### Tuning the ionisation energy of Ga3InSb2As2 (P3m1) by thickness of a film with (11-20) faces

This search looks for the thickness of a film with (11-20) faces that brings the ionisation energy of Ga3InSb2As2 (P3m1) to 5.103 eV. A deviation of up to 0.030 eV is accepted. All runs use r2SCAN in VASP. Runs were possible only at the settings 4.3, 6.4, 8.6 and 10.7 Å.

At 6.4 Å, the calculation yields 5.174 eV. The target is lower than this. A second point at 4.3 Å is taken to find the direction. It returns 5.479 eV. Reversing direction, we run at 10.7 Å. It returns 4.893 eV. The results at 6.4 Å and 10.7 Å bracket the target. So 8.6 Å, which lies in between, is tried next. The result is 5.097 eV. The result falls within the tolerance. In total, the search took four runs.